## Strain along [100] under uniaxial stress and the minimum direct gap of SrHfAl2O6 (Imm2)

At which strain along [100] under uniaxial stress does the minimum direct gap of SrHfAl2O6 (Imm2) reach 4.017 eV, within 0.004 eV? PBEsol calculations in VASP 6.6.1 answer this. The crystal structures were relaxed beforehand with PBE. Calculations are available only at -4.5, -3, -1.5 and 0 %.

At 0 %, the starting point, the result is 3.952 eV. A value below the target at the end of the range leaves only one direction open. The run with −1.5 % comes next and gives 3.991 eV. The last two results, joined by a straight line, point to about −2.5 %. At −3 %, the nearest setting, the result is 4.020 eV. With this run the target of 4.017 eV is reached within the tolerance, after three runs in all.